Search over strain along [110] under uniaxial stress for PbTe (rock salt). Goal: band gap = 0.53 eV within 0.01 eV. Runs: PBEsol, the unnamed code. Runs are available only at 0, +0.75, +1.5 and +2.25 %.

First run at 0 % gives 0.65 eV.

Result of the first run is above the target. That run already sat at the limit of the range, so the search can only move one way. +0.75 % gives 0.59 eV.

A line through the last two results gives about +1.50 %. Nearest setting is +1.5 %, result 0.53 eV.

The result is close enough to 0.53 eV. Search ends.